Among 16 films with (11-20) faces, one with an ionisation energy of 4.988 eV, within 0.100 eV, is sought. The ionisation energy is calculated for one candidate after another with HSE06@PBE in GPAW. Structures relaxed previously with r2SCAN were used for these calculations. The table below lists the band gap of the candidates as known from earlier calculations.

| candidate | crystal structure | film | band gap (eV) |
|---|---|---|---|
| MgSe(11-20) | wurtzite | 6.3 Å | 3.713 |
| YTlS2(11-20) | R-3m | 7.9 Å | 2.519 |
| CdGeO3(11-20) | R-3c | 7.9 Å | 2.445 |
| Al2CO(11-20) | P-6m2 | 6.9 Å | 3.303 |
| HgPbS2(11-20) | R3m | 8.2 Å | 2.173 |
| BaCd2P2(11-20) | P-3m1 | 6.7 Å | 1.119 |
| AlGa4As5(11-20) | R3m | 8.1 Å | 1.655 |
| SnPbTeSe(11-20) | R3m | 4.4 Å | 1.617 |
| KBrO3(11-20) | R3m | 8.9 Å | 5.669 |
| Mg3HgSe2S2(11-20) | P3m1 | 4.1 Å | 3.508 |
| MgPbSe2(11-20) | R-3m | 4.1 Å | 3.007 |
| CsAsF6(11-20) | R-3 | 3.7 Å | 8.346 |
| AlBPN(11-20) | P3m1 | 6.3 Å | 2.772 |
| KYS2(11-20) | R-3m | 6.1 Å | 3.045 |
| PbSbAsO6(11-20) | P312 | 7.8 Å | 4.183 |
| ZnCdSe2(11-20) | P3m1 | 8.3 Å | 2.601 |

Earlier results for films with (11-20) faces show that a larger band gap mostly goes with a higher ionisation energy. This is used to guide the choice.

For BaCd2P2(11-20), taken first, the ionisation energy is found to be 4.203 eV.

This is too low, so a crystal with a larger band gap is taken next: HgPbS2(11-20), with 2.173 eV. It gives 5.740 eV.

From a linear estimate through the last two results, the target corresponds to a band gap of about 1.657 eV. The closest remaining candidate is AlGa4As5(11-20), with 1.655 eV, which yields 5.397 eV.

The result exceeds the target, and a candidate with a smaller band gap is therefore chosen, namely SnPbTeSe(11-20) (1.617 eV). It yields 4.953 eV.

The crystal sought is thus found after four runs.